Using the share of Li replaced by Cs to bring the Poisson's ratio of LiF (rock salt) to a wanted value

Problem: at which share of Li replaced by Cs does the Poisson's ratio of LiF (rock salt) reach 0.2106, within 0.0050? We answer this with PBEsol calculations in VASP 6.6.1. Calculations are available only at the following settings: 0, 25, 50, 75 and 100 %.

We begin at 75 % and obtain 0.3111. One run cannot show whether to increase or decrease the setting, and the value is too high. At 50 % we obtain 0.3070. The direction was right, the distance too short. Going on to 25 % yields 0.2998. Still short of the target, so we continue to 0 %, which gives 0.2097. That value lies close enough to the target of 0.2106, and the search stops after four runs.